## A search among crystals of space group Pmm2 for a given Young's modulus

This search looks among 10 crystals of space group Pmm2 for one with a Young's modulus of 160.6 GPa, within 6.0 GPa. Candidates are calculated one by one with MACE-MPA-0 in MACE.

We start from known values of the volume per atom. Earlier calculations give them for all candidates, as listed below.

| candidate | volume per atom (Å³) |
|---|---|
| FeCo2Ni4Ag | 12.0 |
| KLiTa2O6 | 13.0 |
| NaLiTa2O6 | 12.7 |
| RbLiTa2O6 | 13.3 |
| Cu12Sn3Sb | 14.5 |
| ScTaAlGa | 17.3 |
| NiIrW2 | 14.3 |
| Hg4Te2SeS | 33.0 |
| Co2PdRuSi8 | 14.2 |
| NiCu5Sn2 | 14.1 |

We choose candidates using a trend in earlier results for crystals of space group Pmm2. In these, the Young's modulus is mostly lower when the volume per atom is larger.

First, NaLiTa2O6 is calculated. The result is 181.5 GPa. The value exceeds the target. NiIrW2, whose volume per atom is larger at 14.3 Å³, is calculated next. It gives 313.6 GPa. This goes against the rule of thumb. NiIrW2 moved the result away from the target, so other factors besides the volume per atom matter. The search continues. Since the value is too high, we move to a larger volume per atom. The candidate is Hg4Te2SeS (33.0 Å³), which gives 37.4 GPa. This is under the target. Next is ScTaAlGa, with a smaller volume per atom of 17.3 Å³. The result is 162.1 GPa. The value fits the target within the tolerance. The search ends after four runs.